To find, among 9 films that contain niobium, the one with a density of states near the Fermi level of 1.079 states/eV per atom, within 0.030 states/eV per atom, I calculated the candidates one by one using PBE in VASP. For each candidate, the mean nearest-neighbour distance is known from earlier calculations. Here they are:

```
candidate       crystal structure                     film  mean nearest-neighbour distance (Å)
Nb3Ag2(110)                     –  12 Å, Ag at the surface                               2.8393
NbVO4(100)                  I-4m2                    7.8 Å                               1.9092
TaNbMo3(11-20)                R3m                    6.8 Å                               2.6917
NbW(010)                     Cmme                    6.9 Å                               2.7546
TaNbCN(11-20)                P3m1                    4.5 Å                               2.1074
Ta2NbC3(001)                 Immm                   19.0 Å                               2.2012
ScNb(11-20)               WC type                    9.2 Å                               2.7776
TiNbRu2(110)               P4/mmm                    6.6 Å                               2.6530
TaNbN(100)                 P4/nmm                    7.9 Å                               2.1337
```

For films that contain niobium, earlier results show the mean nearest-neighbour distance and density of states near the Fermi level mostly rise together: where the mean nearest-neighbour distance is larger, the density of states near the Fermi level is mostly higher as well. That guided the choice.

1. For ScNb(11-20), the first one I calculated, the result was 1.350 states/eV per atom.
2. This was too high, which called for a smaller mean nearest-neighbour distance. I chose TiNbRu2(110) at 2.6530 Å, and the result was 0.770 states/eV per atom.
3. From a straight line through the last two results I estimated a mean nearest-neighbour distance of about 2.7194 Å, and TaNbMo3(11-20), at 2.6917 Å, was the closest one still untried. Its result was 1.092 states/eV per atom.

That matches 1.079 states/eV per atom, so this crystal is the one the search was after.